The question here is at which pressure the bulk modulus of LiBr (rock salt) comes to 63.44 GPa, to within 3.00 GPa. Calculations with PBE in Quantum ESPRESSO 7.5 are used to find it. Calculations can be run only at the settings 0, 5, 10 and 15 GPa.

A first run at 0 GPa gives a value of 25.81 GPa. Since the first run sat at an extreme setting and gave too low a value, only one direction is left to search. The next run used 5 GPa. It gave 46.16 GPa.

Fitting a straight line to the last two points, we expect the target at roughly 9.2 GPa. The closest available choice, 10 GPa, yields 64.96 GPa. The result is within the tolerance of the target value, so no further runs are needed. In total the search took three runs.